This section identifies which of 12 crystals of four elements has a maximum zone-centre phonon frequency without LO shift of 693.67 cm⁻¹, within 20.00 cm⁻¹. The maximum zone-centre phonon frequency without LO shift is calculated for one candidate at a time with PBE in Quantum ESPRESSO 7.5.

The mean nearest-neighbour distance of every candidate is known from earlier calculations and is given in the following table.

```
candidate	mean nearest-neighbour distance (Å)
YAlInN3 (P3m1)	2.257
Sr2CaMoO6 (Fm-3m)	2.156
AlGaCu2O4 (P-3m1)	1.900
InCuSeS (R3m)	2.443
AlGaSbP (Pmm2)	2.491
Al3GaAs2P2 (Pmm2)	2.418
MgZn2CdS4 (P3m1)	2.397
KNaLi2Se2 (P4mm)	2.809
RbZr2InO6 (I-42m)	2.197
Mg2Cd2TeSe3 (Cm)	2.648
AlInCu2S4 (P-3m1)	2.241
Sc2BeP2S (P-6m2)	2.315
```

Among crystals of four elements, a larger mean nearest-neighbour distance has in earlier results mostly gone together with a lower maximum zone-centre phonon frequency without LO shift, and the selection follows this relation. Al3GaAs2P2 is taken first and gives 432.34 cm⁻¹. This is too low, so a crystal with a smaller mean nearest-neighbour distance is taken next: Sr2CaMoO6, whose mean nearest-neighbour distance is 2.156 Å. It gives 815.65 cm⁻¹. The last two results, taken on a straight line, point to a mean nearest-neighbour distance of about 2.239 Å. The closest remaining crystal, AlInCu2S4 with 2.241 Å, gives 440.59 cm⁻¹. Joining the two latest results by a straight line gives a mean nearest-neighbour distance of roughly 2.184 Å for the target. Among those left, RbZr2InO6 (2.197 Å) is nearest, and its result is 751.00 cm⁻¹. The search ended without a match. The results so far and the rule that guided the search place the wanted crystal at a mean nearest-neighbour distance between 2.197 Å and 2.241 Å, but none of the untried candidates lies in that range. The closest result was that of RbZr2InO6, at 751.00 cm⁻¹.